The share of Ge replaced by In at which Si2Ge5Sn (Cm) reaches a given lattice parameter a

Question: at which share of Ge replaced by In does the lattice parameter a of Si2Ge5Sn (Cm) reach 8.1396 Å, within 0.0090 Å? Calculations with MACE-MPA-0 in MACE 0.3.16 answer it. Only the following settings are available: 0, 5, 10 and 20 %.

A first calculation at 10 % yields 8.2266 Å.

A second run is needed to find the direction, since the value is too high. At 0 % it gives 8.1439 Å. The target was 8.1396 Å. This result is within the tolerance, so the search ends.